Suppose we need a crystal with a maximum zone-centre phonon frequency without LO shift of 745.2 cm⁻¹, within 30.0 cm⁻¹, from a set of 11 crystals of four elements. Calculations with PBEsol in VASP are done for one candidate after another. Earlier calculations give the bulk modulus for every candidate, as listed in the following table.

| candidate | bulk modulus (GPa) |
|---|---|
| ZrHf3CN (Amm2) | 194 |
| CsSn2AsBr2 (P-6m2) | 31 |
| AlGa2P2N (Imm2) | 107 |
| CaZr2PbO6 (Amm2) | 122 |
| Hf2MoC2N (I4mm) | 291 |
| CaZnAsF (P4/nmm) | 65 |
| In4GeBi2Te (I-42m) | 38 |
| TaNbGa2O8 (P2) | 208 |
| Cs2TaNbO6 (Pmm2) | 70 |
| In3SbAsP (Imm2) | 53 |
| Sr3HfTi2O9 (P-3m1) | 180 |

For crystals of four elements, a higher bulk modulus mostly goes with a higher maximum zone-centre phonon frequency without LO shift, as earlier results show. We use this to choose among the candidates.

The first candidate is TaNbGa2O8, and its maximum zone-centre phonon frequency without LO shift comes out as 816.1 cm⁻¹.

Since the result is too high, we move to Sr3HfTi2O9, whose bulk modulus of 180 GPa is lower. Its result is 855.7 cm⁻¹.

With Sr3HfTi2O9 the result moved away from the target, so the bulk modulus does not account for everything. Being above the target, this points to a lower bulk modulus, so we try CaZr2PbO6 at 122 GPa. It yields 754.6 cm⁻¹.

This is the crystal we wanted, and the search ended after three runs.